Target volume per atom of TiO2 (Pbcn): search over the biaxial strain in the (010) plane

The biaxial strain in the (010) plane is varied until the volume per atom of TiO2 (Pbcn) lies within 0.03 Å³ of 10.20 Å³. The volume per atom is obtained with PBE in VASP. Only the settings -3, -1.5, 0, +1.5 and +3 % are available for calculation.

The first run, at 0 %, gives 10.50 Å³.

The search has so far given a value that is too high. We used the fact that stretching a crystal usually gives it more volume to choose the next setting. That setting is −3 %. The result is 10.20 Å³. The target is met within the tolerance. The search ends with this run.